**NiCu5Sn2 (Amm2) and the pressure needed for a target change in volume per atom**

We look for the pressure that brings the change in volume per atom of NiCu5Sn2 (Amm2) to -3.358 %, within 0.200 %, using PBEsol calculations in VASP 6.6.1. Only the settings 2.5, 5, 7.5 and 10 GPa are available for calculation.

At 10 GPa, the calculation returns -6.026 %.

No setting lies past the first one, and that first run gives a value that is too low. The search therefore turns to the remaining side and tries 5 GPa, which produces -3.299 %.

The value falls inside the tolerance around the target, which ends the search after two runs.

An interpolation between the runs places exactly -3.358 % near 5.11 GPa.